This search aimed to find, among 14 crystals with the half-Heusler structure, one whose Drude plasma energy came within 0.2 eV of 4.4 eV. Each candidate was calculated in turn with r2SCAN using the unnamed plane-wave code. Earlier calculations had provided the Fermi velocity for every candidate. These values are given in the following table.

| candidate | mean Fermi velocity (×10⁵ m/s) |
|---|---|
| NiSnSb | 7.2 |
| MgZnSn | 9.0 |
| InCuAg | 12.1 |
| MgAgSn | 10.2 |
| AlCuAu | 12.1 |
| AlCuAg | 11.9 |
| MgNiSb | 6.9 |
| PtSiGe | 9.7 |
| MgAuSn | 10.4 |
| CuAgSn | 12.0 |
| VRuSi | 2.4 |
| ZrRuSi | 3.0 |
| InAuSn | 11.2 |
| InCuSn | 11.6 |

Among crystals with the half-Heusler structure, earlier results had shown that a higher Fermi velocity was mostly accompanied by a higher Drude plasma energy. I used this to choose the next candidate.

The first candidate was ZrRuSi, whose Drude plasma energy came out as 4.7 eV. To bring the value down, the search moved to a lower Fermi velocity: VRuSi, with 2.4 ×10⁵ m/s, gave 4.3 eV. This crystal met the target within the tolerance, which concluded the search after two runs.